## Finding a crystal with a set maximum zone-centre phonon frequency without LO shift among crystals with the cubic Laves structure

We searched 14 crystals with the cubic Laves structure for a maximum zone-centre phonon frequency without LO shift of 106 cm⁻¹ within 10 cm⁻¹, running MACE-MPA-0 in MACE on one candidate at a time. The known mean atomic mass of all candidates is given below.

| candidate | mean atomic mass (u) |
|---|---|
| KSb2 | 94.2 |
| TiTa2 | 136.6 |
| TiZn2 | 59.5 |
| Co2Mo | 71.3 |
| MgZn2 | 51.7 |
| V2W | 95.2 |
| YSn2 | 108.8 |
| TiNi2 | 55.1 |
| ZrTa2 | 151.0 |
| Mg2Hf | 75.7 |
| TaV2 | 94.3 |
| CaIr2 | 141.5 |
| LuMg2 | 74.5 |
| ZrCr2 | 65.1 |

In earlier results for crystals with the cubic Laves structure, the maximum zone-centre phonon frequency without LO shift was mostly lower when the mean atomic mass was higher. The candidates were chosen with this in mind.

The first candidate was Mg2Hf, with a maximum zone-centre phonon frequency without LO shift of 383 cm⁻¹. Since the result was too high, we chose ZrTa2, with a higher mean atomic mass of 151.0 u. It gave 108 cm⁻¹. This was the crystal the search had been looking for, found after two runs.